The share of Ti replaced by Hf at which TiC (rock salt) has a Debye temperature of 830 K (tolerance 40 K) is determined from a series of PBEsol calculations with VASP 6.6.1. Calculations are available only at 0, 25, 50, 75 and 100 %.

At 75 %, the calculation yields 591 K. Too low, and with a single point the direction is undetermined. A second run at 100 % yields 547 K. That step went the wrong way, so the setting is changed to the other side, 50 %. Result: 656 K. The value moved toward the target without reaching it, so the setting is taken further, to 25 %. Result: 757 K. The straight line through the previous two results meets the target at roughly 7 %, so the next run is at 0 %, the closest setting available. It gives 934 K. Between the adjacent settings 0 % and 25 % the result passes the target 830 K, but neither value is within the tolerance. The nearest result belongs to 25 % and is 757 K. Interpolating linearly, the target would be reached at about 15 %.